Looking through crystals of space group Pmm2 for a given effective hole mass

Among 9 crystals of space group Pmm2, I searched for one with an effective hole mass of 0.179 mₑ, to within 0.040 mₑ, calculating candidates one by one with PBE in GPAW 26.7.0. I used structures relaxed with PBEsol as input for these calculations.

I list the minimum direct gap of each candidate here, as known from earlier calculations.

\begin{tabular}{lr}
\hline
candidate & minimum direct gap (eV) \\
\hline
MgZnHg2Te4 & 0.384 \\
Al5InSb6 & 1.146 \\
Al5InAs6 & 1.301 \\
Al3GaSb2As2 & 0.551 \\
ScAl2InSb4 & 0.874 \\
Al5InP6 & 1.427 \\
CaTi2SnO6 & 1.965 \\
Zr3TiS8 & 1.056 \\
Zr3TiO8 & 2.799 \\
\hline
\end{tabular}

I rely on a trend seen in earlier results for crystals of space group Pmm2: those with a larger minimum direct gap mostly have a larger effective hole mass.

My first calculation is for Al5InAs6. The result is 0.374 mₑ. Too high, so I move to a smaller minimum direct gap and pick Zr3TiS8 (1.056 eV). The result is 0.388 mₑ. Zr3TiS8 did not behave as the rule of thumb predicts and moved the value away from the target. I conclude that the minimum direct gap is not everything and continue. To bring the value down I go to a smaller minimum direct gap: Al3GaSb2As2 at 0.551 eV gives 0.151 mₑ. That matches the target of 0.179 mₑ, so the search ends here after three runs.